At which biaxial strain in its plane does the film height of WSeS (single layer) reach 3.244 Å, within 0.005 Å? Calculations with r2SCAN in VASP answer this. Calculations are available only at the following settings: -2, -1, 0, +1 and +2 %.

At 0 %, the result is 3.223 Å. This is too low, and one run does not show which way to go. A second run at -2 % gives 3.269 Å. The linear estimate from the last two runs is about -0.9 %. We take -1 %, the nearest setting available, and obtain 3.246 Å. That falls within the tolerance, which ends the search. It took three runs in total.